**A search over the share of Nb replaced by Ta for a wanted volume per atom of Nb6HgSn (Pm-3)**

At which share of Nb replaced by Ta does the volume per atom of Nb6HgSn (Pm-3) reach 18.872 Å³, within 0.005 Å³? This is answered by calculations with SevenNet-l3i5 in SevenNet 0.13.0. Calculations are available only at the following settings: 0, 33.3, 50, 83.3 and 100 %.

Run 1 is made at 0 %. It gives 18.960 Å³. The value obtained at the extreme setting used first is too high. This leaves only the settings on one side to be examined, beginning with 50 %, for which the calculation gives 18.893 Å³.

The last step was not yet far enough. The next setting, 83.3 %, lies beyond it and gives 18.869 Å³. The deviation from the target is now within the tolerance. The search therefore ends after three runs.